## Dependence of the density of FePt (P4/mmm) on biaxial strain in the (001) plane

A series of PBEsol calculations with VASP 6.6.1 was used to identify the biaxial strain in the (001) plane at which the density of FePt (P4/mmm) comes to 15.33 g/cm³, within 0.01 g/cm³. Calculations are available only at the following settings: 0, +0.5, +1 and +1.5 %.

The first setting, +0.5 %, gives a value of 15.47 g/cm³. It is known that stretching a crystal usually lowers its density. As the value so far was too high, the search moved to +1.5 %, where the result was 15.33 g/cm³. This agrees with the target of 15.33 g/cm³ within the tolerance, and the search ends after two runs.